Which of the films that contain nitrogen has the wanted ionisation energy

Among 8 films that contain nitrogen, we look for one with an ionisation energy of 5.327 eV, within 0.100 eV. The ionisation energy is calculated for one candidate at a time with AM05 in SIESTA 5.4.2. Before these calculations, each structure was relaxed with another method, PBE.

The starting point is the band gap of each candidate, which earlier calculations have already supplied:

```json
[
  {"candidate": "In5AsN4(100)", "crystal structure": "Imm2", "film": "7.3 Å", "band gap (eV)": 0.54},
  {"candidate": "Sc2AlIn2N5(010)", "crystal structure": "Imm2", "film": "9.1 Å", "band gap (eV)": 1.28},
  {"candidate": "Al2GaInN4(11-20)", "crystal structure": "P3m1", "film": "8.1 Å", "band gap (eV)": 1.32},
  {"candidate": "GaAl3N4(010)", "crystal structure": "Cm", "film": "7.9 Å", "band gap (eV)": 2.46},
  {"candidate": "Ba3BiN(10-10)", "crystal structure": "P6_3/mmc", "film": "20.2 Å", "band gap (eV)": 0.59},
  {"candidate": "La2YSc2InN6(010)", "crystal structure": "–", "film": "7 Å, La at the surface", "band gap (eV)": 0.32},
  {"candidate": "AlGaIn2N4(010)", "crystal structure": "Cm", "film": "6.7 Å", "band gap (eV)": 1.09},
  {"candidate": "Y3Sc2InN6(010)", "crystal structure": "–", "film": "7 Å, Y at the surface", "band gap (eV)": 0.67}
]
```

The choice of candidates is guided by what earlier results show for films that contain nitrogen: a larger band gap usually comes with a higher ionisation energy.

For Sc2AlIn2N5(010), tried first, the ionisation energy is 3.931 eV.

This is too low, so the next candidate should have a larger band gap: GaAl3N4(010), with 2.46 eV. It gives 5.614 eV.

To bring the value down toward the target, we take Al2GaInN4(11-20), with a smaller band gap of 1.32 eV. Its result is 5.299 eV.

This result is within the tolerance, and so this crystal is the answer to the search.